**A search among crystals of four elements for a prescribed formation energy**

This study searches 11 crystals of four elements for a formation energy of -0.9901 eV/atom within 0.0800 eV/atom. Each candidate is evaluated in turn with PBE as implemented in VASP 6.6.1. The table below gives the mean nearest-neighbour distance of each candidate, taken from previous calculations.

| candidate | mean nearest-neighbour distance (Å) |
|---|---|
| Sr2NbSbO6 (Pmm2) | 2.07 |
| V2NiPt3Si2 (Pm) | 2.40 |
| TiSnSe2S2 (Cm) | 2.49 |
| KTlAg6Se4 (Cm) | 2.77 |
| LaTi2BiO6 (R32) | 2.10 |
| HfTa3C2O2 (P3m1) | 2.26 |
| CuAgAu2Sn2 (Cmcm) | 2.76 |
| Ta2VCN2 (Amm2) | 2.02 |
| Cd2HgSeS2 (Imm2) | 2.60 |
| ZrSiGeS6 (P2) | 2.20 |
| NaSn2BiO6 (P4mm) | 2.13 |

Among crystals of four elements, previous calculations show that a larger mean nearest-neighbour distance generally accompanies a higher formation energy. The selection is informed by this correlation.

The first candidate, CuAgAu2Sn2, gives a formation energy of -0.0900 eV/atom. With the value too high, a smaller mean nearest-neighbour distance is sought, and TiSnSe2S2 (2.49 Å) is selected. It returns -0.7169 eV/atom. Joining the two most recent results with a straight line indicates a mean nearest-neighbour distance of roughly 2.37 Å. V2NiPt3Si2, at 2.40 Å, is the closest remaining choice and returns -0.4854 eV/atom. The result for V2NiPt3Si2 moved away from the target, contrary to the rule of thumb, indicating that the mean nearest-neighbour distance alone does not determine the outcome. The search therefore continues. Since the result lies above the target, the next candidate should have a smaller mean nearest-neighbour distance. The choice is HfTa3C2O2 (2.26 Å), giving -1.0202 eV/atom. This crystal thus satisfies the target, and the search ends after four runs in total.